Which of 11 films with (010) faces that contain sulfur has an electron affinity of 3.221 eV, within 0.040 eV? We answer this by calculating one candidate at a time with PBE0@PBE in GPAW. The calculations used structures that had first been relaxed with PBE.

Earlier calculations already give the band gap for every candidate. These values are collected in the following table.

| candidate | crystal structure | film | band gap (eV) |
|---|---|---|---|
| Pb5SeS4(010) | C2/m | 4.3 Å | 3.11 |
| ZnCd2Te2S(010) | Cm | 8.8 Å | 3.05 |
| Ge5Te3SeS(010) | Cm | 6.2 Å | 1.74 |
| Zn2SeS(010) | Pmc2_1 | 20.5 Å | 3.32 |
| Ge2SnTe2S(010) | Cm | 6.3 Å | 1.59 |
| SnPb2SeS2(010) | Cm | 6.4 Å | 1.75 |
| Cd4SeS3(010) | Cm | 4.2 Å | 3.89 |
| Na2Bi2TeS3(010) | Cm | 4.2 Å | 3.50 |
| BaSeS(010) | Cc | 4.9 Å | 3.50 |
| Ga4Se5S(010) | – | 12 Å, S at the surface | 2.86 |
| AlAgSeS(010) | Cc | 8.3 Å | 3.49 |

Previous results for films with (010) faces that contain sulfur suggest a rule we can use here: a larger band gap mostly comes with a smaller electron affinity. We pick candidates accordingly.

1. We begin with Ge5Te3SeS(010). Result: 3.817 eV.
2. Too high. The next candidate should have a larger band gap, so we take ZnCd2Te2S(010), whose band gap is 3.05 eV. Result: 3.401 eV.
3. The result is above the target. We therefore choose a candidate with a larger band gap, namely Zn2SeS(010) (3.32 eV), and obtain 3.499 eV.
4. The result for Zn2SeS(010) moved away from the target, against the rule of thumb. So the band gap is not all that counts. We continue the search. We are above the target and go to a larger band gap: the calculation for Cd4SeS3(010), with a band gap of 3.89 eV, yields 3.231 eV.

Hence this crystal is the one we set out to find, and the search ends.